This search varies the biaxial strain in the (100) plane for GeO2 (rutile). The target minimum direct gap is 1.108 eV, within 0.030 eV. Each run is a calculation with optB86b-vdW in VASP. Calculations can be done at 0, +1.5, +3 and +4.5 % and at no other setting.

Start at 0 %. The run gives 1.460 eV.

The value from the first run is too high. That run used an extreme setting, so only one direction is left. We take +3 % next. The result is 1.093 eV. This matches 1.108 eV within the tolerance. The search stops after two runs.